For Pt3SeS5 (single layer), we search for the share of Pt replaced by Pd that brings the lattice parameter a to 6.1450 Å, within 0.0030 Å. Each run uses PBEsol in VASP. The available runs use 0, 33.3, 66.7 and 100 %, and nothing lies in between.

The first run, at 100 %, gives 6.1121 Å.

The search starts at the end of the available range, but the value there is too low. As a result, every remaining candidate lies on one side, and 33.3 % comes next. It yields 6.1469 Å.

The result falls within the tolerance, which completes the search.